Here is how I found the pressure at which Au2SiP2 (Cmcm) has a volume per atom of 18.5 Å³, to within 0.1 Å³. All runs were done with PET-OMAD-S in UPET. Bear in mind that the calculations can be set up at 0, 1.5, 3 and 4.5 GPa and at no other settings.

The first setting was 0 GPa, with a result of 19.1 Å³. Since the value was too high and pressure lowers the volume per atom, the sensible next step was 3 GPa. It gave 18.5 Å³. Since this lies within the tolerance, the search was complete after two runs.